The question is at which biaxial strain in the (0001) plane the volume per atom of Cr2O3 (R-3c) reaches 9.23 Å³, within 0.01 Å³. We answer it with PBEsol calculations in VASP 6.6.1. Keep in mind that the calculations are available at -3, -2, -1 and 0 % and at no other settings.

Starting at 0 %, we obtain 9.32 Å³. At this point the result is too high. It is known that stretching a crystal usually gives it more volume. Following that, the next run uses -2 %, and the value there is 9.14 Å³. A straight line through the last two runs reaches the target at about -1.0 %. The nearest available setting is -1 %, which gives 9.23 Å³. This falls inside the tolerance, so no further runs are needed. In total the search took three runs.